The goal is a density of 4.62 g/cm³, within 0.10 g/cm³, found among 8 crystals of space group Cmmm. The density of each candidate is calculated in turn with r2SCAN in the unnamed code. Already known for all candidates is the mean atomic mass, listed below.

```
candidate  mean atomic mass (u)
V5Si                         47
La3Pb7                      187
NbSbO4                       46
HfSnO4                       60
SrCu3O4                      43
FeNiF4                       32
FeSbO4                       40
WSiO4                        46
```

Earlier results for crystals of space group Cmmm show that those with a higher mean atomic mass mostly have a higher density. We use this to choose the next candidate.

For NbSbO4, the first candidate, the calculation gives 5.76 g/cm³. The last result sits above the target. Next comes FeSbO4, with its lower mean atomic mass of 40 u, and it gives 6.02 g/cm³. Against the rule of thumb, FeSbO4 ends up further from the target. The mean atomic mass is not the only thing that matters here. Since the result is too high, we turn to FeNiF4, which has a lower mean atomic mass (32 u). It gives 4.58 g/cm³. So the answer is FeNiF4, with 4.58 g/cm³ against a target of 4.62 g/cm³.